Tuning of AlInAs2 (R3m) toward a target volume per atom by means of the biaxial strain in the (0001) plane

Runs at different values of the biaxial strain in the (0001) plane were performed with PBE in CP2K in order to bring the volume per atom of AlInAs2 (R3m) to 27.517 Å³, within 0.090 Å³. The settings accessible to the calculations are restricted to -2.4, -1.2, 0, +1.2 and +2.4 %.

At −2.4 %, a value of 25.640 Å³ is obtained. It is known that stretching a crystal usually gives it more volume. With the value so far too low, 0 % was therefore calculated next, giving 26.573 Å³. The straight line through the two latest values crosses the target at roughly +2.4 %. Accordingly, +2.4 % is chosen as the nearest available setting, and 27.529 Å³ is obtained. The value of 27.529 Å³ at +2.4 % lies within the tolerance, so the search is concluded after three runs.